Computational screening of crystals that contain bismuth by effective electron mass

The aim is an effective electron mass of 0.275 mₑ (within 0.010 mₑ) among 10 crystals that contain bismuth. PBE calculations in VASP treat one candidate at a time. Prior to these calculations, the geometries were relaxed using PBEsol. From earlier calculations, the minimum direct gap of every candidate is already known and is given in the following table.

```
candidate   structure  minimum direct gap (eV)
BaCaMg4Bi4       P2/m                     0.45
Sr3Bi2O8         R-3m                     1.23
Bi4PClO4         C2/m                     0.34
LaAl2BiO6        Imm2                     3.38
GaInBi2O6       P-6m2                     1.97
NbBiO4           Cmmm                     1.28
Rb2CuBiCl6      P-3m1                     2.01
Ba2TaBiO6         R-3                     2.54
Ca4BiSbO         I4mm                     1.10
ScAlBi2O6      P4/mmm                     1.04
```

The choice of candidates relies on a trend from earlier results for crystals that contain bismuth: a larger minimum direct gap mostly goes with a larger effective electron mass. The first candidate, BaCaMg4Bi4, gives an effective electron mass of 0.048 mₑ. Since the value is too low, NbBiO4 is tried next, having a larger minimum direct gap of 1.28 eV. It yields 0.517 mₑ. Linear estimation from the latest pair suggests a minimum direct gap near 0.85 eV, so ScAlBi2O6 (1.04 eV) is next, yielding 0.168 mₑ. The linear estimate for minimum direct gap is about 1.11 eV. Of the remaining candidates, Ca4BiSbO (1.10 eV) is nearest and returns 0.207 mₑ. A larger minimum direct gap is needed, and Sr3Bi2O8 (1.23 eV) is calculated next, returning 0.277 mₑ. Since this agrees with the target of 0.275 mₑ, the search ends with this crystal.